The task is to locate the pressure at which SnSe2 (CdI2 type) reaches a volume per atom of 23.536 Å³, with a tolerance of 0.100 Å³. Calculations were done with LDA in GPAW. Runs are available only at 0, 1, 2 and 4 GPa.

Run 1 was made at 0 GPa and gave 24.463 Å³.
The value so far is too high. Since pressure lowers the volume per atom, the next run moves to 1 GPa, which gives 23.824 Å³.
Continuing in the same direction to 4 GPa yields 22.440 Å³.
A straight line through the last two runs reaches the target at about 1.6 GPa. The nearest available setting is 2 GPa, which gives 23.330 Å³.
Between 1 GPa and 2 GPa, which are adjacent settings, the results straddle the target of 23.536 Å³. Neither falls within tolerance, so the search stops with no setting found. 2 GPa comes closest with 23.330 Å³, and a straight line between the two results gives roughly 1.6 GPa.